Finding a crystal with a given phonon-limited resistivity at 300 K among crystals that contain titanium

We look for a crystal among 14 crystals that contain titanium whose phonon-limited resistivity at 300 K is 112.0 μΩ cm, to within 2.0 μΩ cm. Candidates are calculated one by one with r2SCAN in the unnamed plane-wave code. The table below lists the Fermi velocity of each candidate, taken from earlier calculations.

```json
[
  {"candidate": "Ti2AlC (R3m)", "mean Fermi velocity (×10⁵ m/s)": 4.36},
  {"candidate": "ScTiN2 (P4/mmm)", "mean Fermi velocity (×10⁵ m/s)": 6.53},
  {"candidate": "TiAg (P-3m1)", "mean Fermi velocity (×10⁵ m/s)": 2.34},
  {"candidate": "HfTiC (R3m)", "mean Fermi velocity (×10⁵ m/s)": 3.25},
  {"candidate": "TiAlC2 (R-3m)", "mean Fermi velocity (×10⁵ m/s)": 4.86},
  {"candidate": "Ti2RuMo (P4/mmm)", "mean Fermi velocity (×10⁵ m/s)": 4.98},
  {"candidate": "Ti2InN (R3m)", "mean Fermi velocity (×10⁵ m/s)": 2.87},
  {"candidate": "ZrTiIrMo (F-43m)", "mean Fermi velocity (×10⁵ m/s)": 3.78},
  {"candidate": "Ti2AlC (R-3m)", "mean Fermi velocity (×10⁵ m/s)": 4.54},
  {"candidate": "Ti2GaN (R3m)", "mean Fermi velocity (×10⁵ m/s)": 3.68},
  {"candidate": "TiAl2Co (P4/mmm)", "mean Fermi velocity (×10⁵ m/s)": 3.35},
  {"candidate": "TiAl (WC type)", "mean Fermi velocity (×10⁵ m/s)": 3.14},
  {"candidate": "TiNbC2 (R-3m)", "mean Fermi velocity (×10⁵ m/s)": 6.50},
  {"candidate": "Li2TiAl (Heusler)", "mean Fermi velocity (×10⁵ m/s)": 3.54}
]
```

Earlier results for crystals that contain titanium show that those with a higher Fermi velocity mostly have a lower phonon-limited resistivity at 300 K. This guides the choice of the next candidate. We start with Li2TiAl. Its phonon-limited resistivity at 300 K is 54.1 μΩ cm. Too low. Moving to a lower Fermi velocity, the search takes TiAg, at 2.34 ×10⁵ m/s, which returns 110.8 μΩ cm. The search therefore ends with this crystal.